Candidates are calculated one after another until one has a mean nearest-neighbour distance of 2.7858 Å, within 0.0300 Å. The pool holds 12 crystals of four elements. The method is SevenNet-0 in SevenNet 0.13.0.

Already known for all candidates is the mean atomic mass. It appears in the table.

```
candidate           mean atomic mass (u)
AlGa2As2P (Imm2)                    57.9
Cd5HgTe5S (Cm)                     119.4
MnCoAs2P2 (P2/m)                    54.3
Sr2NbRuO6 (C2/m)                    46.5
Y2Al2SiGe (Amm2)                    55.4
ZrHfNb2O8 (P-4m2)                   48.6
Ti6GaBSb (P-6)                      54.4
Fe2Ni2AuPt3 (Pmm2)                 126.4
LuMgAlO4 (I4mm)                     41.5
LuScAl2S6 (P2_1/c)                  46.6
Mn3Ni3AsP2 (P-6)                    53.1
Cs2NaFeF6 (Fm-3m)                   45.9
```

Earlier results for crystals of four elements show a trend. Those with a higher mean atomic mass mostly have a larger mean nearest-neighbour distance. This guides the choice of candidate.

For Ti6GaBSb, the first candidate, the mean nearest-neighbour distance is 2.5496 Å.

The target is higher. Hence Y2Al2SiGe is tried, whose mean atomic mass is higher at 55.4 u. Its value is 2.7871 Å.

The crystal matches the target within the tolerance. No further candidates are needed.